Goal: find a crystal among 11 crystals that contain tungsten with a Fermi velocity of 4.475 ×10⁵ m/s ± 0.200 ×10⁵ m/s. Each candidate gets its own revPBE run in GPAW. The table lists the volume per atom of each candidate, known from previous calculations.

| candidate | volume per atom (Å³) |
|---|---|
| TiWC (P3m1) | 12.763 |
| W2SiC (P-6m2) | 12.843 |
| ZrWC2 (P-6m2) | 11.916 |
| TaW3 (Fm-3m) | 16.695 |
| VWC2 (Pmm2) | 10.087 |
| W2Mo (I4/mmm) | 16.133 |
| WSiGe (I4mm) | 14.706 |
| W2SiGe (P-6m2) | 15.755 |
| WC (NiAs type) | 10.672 |
| NbW2 (I4/mmm) | 16.826 |
| W2Ge (I4/mmm) | 15.756 |

For crystals that contain tungsten, previous results show the Fermi velocity is mostly higher where the volume per atom is larger. We use this to pick the next candidate. The first run is for W2Mo: 7.068 ×10⁵ m/s. The result is above the target, so the next candidate should have a smaller volume per atom. W2SiC has 12.843 Å³ and comes out at 4.669 ×10⁵ m/s. That matches the target of 4.475 ×10⁵ m/s, and the search is done after two runs.